This search looks for the biaxial strain in the (10-10) plane at which the volume per atom of ZnCdO2 (P3m1) comes to 14.813 Å³, within 0.010 Å³, using revPBE+D3 in SIESTA. The search is limited to the settings -0.75, 0, +0.75 and +1.5 %.

At 0 %, the first calculation yields 14.718 Å³. Because stretching a crystal usually gives it more volume, a result that is too low points to +0.75 % as the next setting. That run gives 14.808 Å³. This value falls within the tolerance, and the search concludes.